Which strain along [001] under uniaxial stress gives Sr2TiNbO6 (P4/mmm) the mean nearest-neighbour distance we want

At what strain along [001] under uniaxial stress does the mean nearest-neighbour distance of Sr2TiNbO6 (P4/mmm) come to 2.1198 Å (within 0.0009 Å)? To find out, we ran PET-MAD-S 1.6 calculations in UPET. The available settings are -1.6, -0.8, 0, +0.8 and +1.6 %, and no others can be run.

Our first run is at 0 %, with a result of 2.1313 Å. So far the result is too high. The physics helps here: stretching a crystal usually moves its atoms apart. Following that, we go to -0.8 %, which gives 2.1267 Å. Drawing a straight line through the last two results puts the target near -2.00 %. We run the closest setting, -1.6 %, and get 2.1204 Å. That lands within the tolerance, so we are done after three runs.